We look for the strain along [001] under uniaxial stress that brings the static permittivity of RbKH2 (P4/mmm) to 10.91, to within 0.06, with PBE calculations run in VASP 6.6.1. The available settings are -1.2, 0, +1.2 and +2.4 %, and no others.

Starting point: -1.2 %, giving 9.72. With the starting setting at one end of the range giving too low a value, all remaining candidates lie on one side. Running 0 % gives 9.88.

The value moved toward the target without reaching it. Going further, to +1.2 %, gives 10.21. The target is still not reached after a step in the right direction, so the next run is at +2.4 %: 10.91. That meets the target 10.91 within the tolerance. Search complete after four runs.